Calculations with r2SCAN in VASP are made for one candidate after another, to find which of 12 crystals that contain tin has a minimum direct gap of 0.431 eV within 0.100 eV.

The mean nearest-neighbour distance of every candidate is known from previous calculations and is tabulated as follows.

```
candidate,structure,mean nearest-neighbour distance (Å)
Ge4Sn3Te6Se,Cm,2.8411
ZrSn2Pb3O9,Cm,2.1159
YNbNi2Sn2,R3m,2.5516
BaSnS2,P2_1/c,2.7074
CdSnP2,P-4m2,2.5438
ZnCdCu4Sn2S8,C2,2.3330
Ge2SnO6,C222,1.7534
LiAlSn,half-Heusler,2.7722
HfSnPb2O6,Fm-3m,2.2163
HfSnO3,R3m,2.0572
Hf2SiSnO8,Pm,1.9436
SnPb2S3,P-3m1,2.9496
```

Previous calculations on crystals that contain tin show a tendency for the minimum direct gap to be smaller when the mean nearest-neighbour distance is larger, and this informs the selection.

The first candidate is HfSnPb2O6, whose minimum direct gap comes out as 3.097 eV.

Since the result is too high, SnPb2S3 is chosen next for its larger mean nearest-neighbour distance of 2.9496 Å. The result is 0.277 eV.

A linear estimate places the target at a mean nearest-neighbour distance of about 2.9096 Å. Among the remaining candidates, Ge4Sn3Te6Se is nearest with 2.8411 Å, and its result is 0.453 eV.

This matches the target of 0.431 eV within the tolerance, so the search is complete.